The aim is to find the biaxial strain in the (001) plane at which AlGa3As2N2 (Cmm2) has an in-plane stress of 2.5 GPa, to within 0.3 GPa. Calculations use PBE+D3 in CP2K. We can run the calculation at -2, -1, +1 and +2 %, but not at any other setting.

We start at +1 % and obtain 1.3 GPa.

So far the result is too low. It is known that more stretching needs more tensile stress. This points to +2 % as the next setting, which yields 2.6 GPa. This meets the target: at +2 % the value is 2.6 GPa, after two runs.